Problem: determine the strain along [11-20] under uniaxial stress that gives MgZnO2 (P-3m1) a density of 5.35 g/cm³ ± 0.01 g/cm³. Method: PET-MAD-S 1.6, as run in UPET 0.3.1. Only the settings -2.4, -1.2, 0, +1.2 and +2.4 % can be computed.

A first calculation at 0 % gives 5.31 g/cm³. So far the value is too low. It is known that stretching a crystal usually lowers its density. The search therefore moves to −2.4 %, with the result 5.38 g/cm³.

From a linear estimate based on the last two runs, the target should be reached at roughly −1.4 %. The nearest available setting is −1.2 %, so the next run is made there. It gives 5.35 g/cm³. The target is reached within the tolerance after three runs, and the search ends here.